The goal is a volume per atom of 21.74 Å³ for Zn4CdSeS4 (R3m), within 0.03 Å³. We vary the biaxial strain in the (0001) plane and calculate each setting with PET-MAD-S 1.6 in UPET. We can run the calculations only at -0.75, 0, +0.75 and +1.5 %.

At 0 %, the first calculation yields 21.29 Å³. With the value too low, we turn to +0.75 %, because stretching a crystal usually gives it more volume. This run gives 21.50 Å³. A straight line through the last two points meets the target at roughly +1.61 %. At +1.5 %, the nearest setting, we get 21.72 Å³. With this result inside the tolerance, the search is complete.